# Selecting from crystals that contain zirconium on the basis of mean nearest-neighbour distance

From a pool of 11 crystals that contain zirconium, one candidate at a time is calculated with MACE-MPA-0 in MACE, with the goal of finding a mean nearest-neighbour distance of 2.167 Å to within 0.030 Å.

The mean atomic mass, already known for every candidate, is listed below.

| candidate | structure | mean atomic mass (u) |
|---|---|---|
| Zr2HfGeO8 | C222 | 47 |
| ZrHfTa2Si4 | Pmm2 | 93 |
| Zr2VN3 | P-3m1 | 46 |
| Zr3Si2O10 | C2/m | 33 |
| ZrIrAs | half-Heusler | 119 |
| ZrHfSn2O8 | P-4m2 | 53 |
| ZrHf3N4 | Imm2 | 85 |
| ZrTaNbMo3C6 | Pm | 60 |
| Zr3Hf2Se10 | R-3m | 95 |
| ZrSnO4 | I-4m2 | 46 |
| ZrHf3Se8 | P-4m2 | 105 |

Previous results for crystals that contain zirconium reveal a positive correlation: those with a higher mean atomic mass mostly exhibit a larger mean nearest-neighbour distance. This informs the order of evaluation.

For the first candidate, ZrIrAs, the calculated mean nearest-neighbour distance is 2.657 Å.

The result is above the target, so ZrTaNbMo3C6, with a lower mean atomic mass of 60 u, is calculated next and gives 2.205 Å.

Joining the two most recent results with a straight line indicates a mean atomic mass of roughly 55 u. ZrHfSn2O8, at 53 u, is the closest remaining choice and returns 2.078 Å.

On the basis of the results obtained and the rule guiding the search, the sought crystal is expected to have a mean atomic mass between 53 u and 60 u. None of the remaining untested candidates falls within this interval, and the search therefore ends without a match after three runs. The closest result was obtained for ZrTaNbMo3C6, at 2.205 Å.